For Sr2TiNbO6 (P4/mmm), the biaxial strain in the (100) plane is sought at which the volume per atom comes to 13.13 Å³ (within 0.02 Å³). The runs use PBE in the unnamed code. The accessible settings are limited to -0.8, 0, +0.8 and +1.6 %.

The first run, at 0 %, gives 12.84 Å³.

So far the value is too low, and stretching a crystal usually gives it more volume. Hence the next run uses +0.8 %. Result: 12.99 Å³.

The last two runs give a linear estimate of about +1.55 %. At +1.6 %, the nearest available setting, the result is 13.14 Å³.

The result is close enough to 13.13 Å³, and the search is complete after three runs.

Summary of all runs, in chronological order:

| strain (%) | volume per atom (Å³) |
|---|---|
| 0 | 12.84 |
| 0.8 | 12.99 |
| 1.6 | 13.14 |